# Reaching a wanted mean nearest-neighbour distance in Lu2Ti2O7 (Fd-3m): a scan of the biaxial strain in the (001) plane

At which biaxial strain in the (001) plane does the mean nearest-neighbour distance of Lu2Ti2O7 (Fd-3m) come to 2.0260 Å, within 0.0010 Å? This is answered with calculations using PBE in SIESTA. The choice is limited to -3, -2, -1 and 0 %, because runs were possible only at these settings.

A first run at -2 % results in 2.0090 Å. Up to this point the value was too low. It is known that stretching a crystal usually moves its atoms apart, so the search moved to -1 % and obtained 2.0174 Å. A straight line through the last two runs reaches the target at about 0.0 %. The nearest available setting is 0 %, which gives 2.0260 Å. The run at 0 % gives 2.0260 Å, which meets the target of 2.0260 Å. In total, three runs were needed.

All of these runs are collected in the following table in the order they were carried out.

\begin{tabular}{lr}
\hline
strain (\%) & mean nearest-neighbour distance (Å) \\
\hline
-2 & 2.0090 \\
-1 & 2.0174 \\
0 & 2.0260 \\
\hline
\end{tabular}